## Which share of Si replaced by Sn brings SiGe (wurtzite) to the desired volume per atom

For SiGe (wurtzite), the aim was to find the share of Si replaced by Sn at which the volume per atom reaches 27.5 Å³, to within 0.3 Å³. The calculations were made with PBE in GPAW. Only the settings 0, 33.3, 66.7, 83.3 and 100 % can be run, and no values in between.

At 66.7 %, the first calculation gave 26.9 Å³. This value is too low. As one run does not show which way to go, I tried 0 % next, which gave 22.1 Å³. This step went in the wrong direction, so I tried 83.3 % on the other side. The result was 28.3 Å³. The search ends without a suitable setting. Between the neighbouring settings 66.7 % and 83.3 %, the results enclose 27.5 Å³, yet both fall outside the tolerance. The nearest is 66.7 %, at 26.9 Å³, and linear interpolation places the target at roughly 74 %.